Using MACE with MACE-MPA-0+D3(BJ), we calculate the volume per atom of 8 crystals that contain nitrogen one at a time, until one reaches 11.283 Å³ within 0.100 Å³.

Each candidate comes with a known mean atomic mass, listed here.

```
candidate         mean atomic mass (u)
Y2ScInN4 (R3m)                   49.20
Li7Au2N3 (R-3m)                  40.38
Li7Ag2N3 (R-3m)                  25.53
LiCNO (R3m)                      12.24
YScIn2N4 (C2/m)                  52.44
Si5GeN8 (Pm)                     23.22
Li7Cu2N3 (R-3m)                  18.14
SiGe2PbN4O2 (P1)                 46.86
```

For crystals that contain nitrogen, earlier results suggest a simple trend: the mean atomic mass and the volume per atom tend to rise together, so a higher mean atomic mass mostly means a larger volume per atom. We let this trend guide the search.

We begin with Y2ScInN4, which gives 13.199 Å³. We are above the target, and a crystal with a lower mean atomic mass comes next: Li7Ag2N3, at 25.53 u. Its result is 11.347 Å³. Since this falls within the tolerance, this crystal is the answer, found after two runs.